I wanted to find the biaxial strain in the (0001) plane at which TiCrC2 (R-3m) has a density of 5.477 g/cm³, give or take 0.008 g/cm³, and used PET-OMat-S in UPET 0.3.1 to get there. The only settings I can do runs at are 0, +0.5, +1 and +1.5 %.

I started at 0 % and got 5.533 g/cm³. So far the value is too high. We know that stretching a crystal usually lowers its density, so the next setting I tried was +0.5 %. It gave 5.495 g/cm³. That step went the right way but not far enough, so I went further, to +1 %. It gives 5.457 g/cm³. I ended up bracketing 5.477 g/cm³ between +0.5 % and +1 %. These are adjacent settings and neither gets within the tolerance. Of the two, +0.5 % comes closest at 5.495 g/cm³, and linear interpolation puts the target at about +0.74 %.